## Finding the pressure that gives NbSe2F (Amm2) a target change in volume per atom

For NbSe2F (Amm2), we look for the pressure at which the change in volume per atom comes to -13.967 % within 0.400 %. All runs use PBE and are done in CP2K. Runs can be done at 2, 4, 6 and 8 GPa, but not at any setting in between or beyond.

At 6 GPa, the first result is -11.558 %. Since the result is too high and the direction is not yet known, we make a second run at 4 GPa. The result is -8.761 %.

A straight line through the last two runs reaches the target at about 7.7 GPa. The nearest available setting is 8 GPa, which gives -13.761 %. This result is close enough, so no further runs are needed.